# Selection among films that contain zinc by ionisation energy

Calculations with PBEsol in Quantum ESPRESSO 7.5, performed for one candidate at a time, were used to find which of 13 films that contain zinc has an ionisation energy of 7.8 eV, within 0.1 eV.

Values of the band gap from earlier calculations are available for all candidates and are collected in the table below.

| candidate | crystal structure | film | band gap (eV) |
|---|---|---|---|
| ZnCd3Te4(010) | Cm | 4.5 Å | 2.375 |
| MgZnO2(110) | – | 8 Å, Zn at the surface | 1.290 |
| K4ZnAs2(11-20) | R-3m | 14.2 Å | 0.410 |
| ZnHg4Se5(11-20) | R3m | 8.5 Å | 0.696 |
| ZnSiS3(010) | Cc | 16.7 Å | 1.690 |
| Zn5Te2Se3(100) | Imm2 | 4.1 Å | 2.422 |
| Mg3Zn2O5(001) | Immm | 22.5 Å | 1.394 |
| ZnIn4P4S(11-20) | R3m | 4.1 Å | 1.673 |
| ZnSi2SnO6(001) | C2/c | 10.2 Å | 2.814 |
| Zn3CdHgSe5(100) | Imm2 | 6.2 Å | 1.200 |
| Mg2ZnCdO4(110) | P4mm | 8.8 Å | 1.220 |
| ZnWO4(001) | P2/c | 9.9 Å | 2.901 |
| Zn5Te4Se(100) | Imm2 | 6.4 Å | 1.504 |

Guided by earlier results for films that contain zinc, candidates were chosen on the basis that a larger band gap mostly goes with a higher ionisation energy among them.

With ZnHg4Se5(11-20) as the first candidate, the ionisation energy is 5.4 eV. Next, ZnCd3Te4(010) was chosen for its larger band gap of 2.375 eV, since the previous value was too low. It yields 5.6 eV. Being too low, the value calls for a larger band gap. For ZnWO4(001), with 2.901 eV, the result is 7.8 eV. This crystal is therefore the one sought, and the search ended after three runs.